**Which share of As replaced by P gives LiZnAs (half-Heusler) the wanted density**

The density of LiZnAs (half-Heusler) is to be brought to 4.231 g/cm³ (tolerance 0.050 g/cm³) by varying the share of As replaced by P. Each run uses r2SCAN in the unnamed code. Available settings for the runs: 0, 25, 50, 75 and 100 %. No other values can be run.

Run 1, at 0 %, gives 4.750 g/cm³.

The starting setting was the end of the available range, and its value was too high. The search can move in one direction only. Next: 50 %, giving 4.253 g/cm³. The target was 4.231 g/cm³, and this result is within tolerance. Done.